### Finding the biaxial strain in the (100) plane that gives FeHSe2 (Pnnm) a target mean nearest-neighbour distance

At which biaxial strain in the (100) plane does the mean nearest-neighbour distance of FeHSe2 (Pnnm) come to 1.866 Å, within 0.001 Å? Calculations with LDA in VASP 6.6.1 answer the question. The data set contains runs at 0, +1.5, +3 and +4.5 % only.

The first run, at 0 %, gives 1.861 Å.

So far the result is too low. Because stretching a crystal usually moves its atoms apart, the next run uses +3 % and obtains 1.872 Å.

A straight line through the two latest runs hits the target at roughly +1.4 %. At +1.5 %, the nearest available setting, the result is 1.866 Å.

With this result inside the tolerance, the search is complete.